We have 11 crystals of space group Pnma and want the one whose formation energy is -2.562 eV/atom, give or take 0.080 eV/atom. Using PBE+U in VASP, we compute the formation energy candidate by candidate. Earlier calculations give us the volume per atom of every candidate, listed below.

| candidate | volume per atom (Å³) |
|---|---|
| CoAu2O4 | 13.76 |
| GdHoOs | 24.43 |
| GdAlO3 | 10.68 |
| MnAsO4F | 13.06 |
| GdPt2Si | 18.07 |
| VNiAgO4 | 12.19 |
| SrMn2O4 | 11.90 |
| ErNiO3 | 10.77 |
| NdEuZn2Rh2 | 20.58 |
| EuPtSn | 24.40 |
| ZnCoGeO4 | 11.50 |

The choice is guided by earlier results for crystals of space group Pnma, in which those with a larger volume per atom mostly have a higher formation energy.

Our first calculation, for ZnCoGeO4, gives -1.767 eV/atom. Above the target, so we choose GdAlO3, whose volume per atom of 10.68 Å³ is smaller, and obtain -3.683 eV/atom. Too low, so we move to a larger volume per atom and try ErNiO3 (10.77 Å³), which gives -2.533 eV/atom. That is within the tolerance, so the search is over.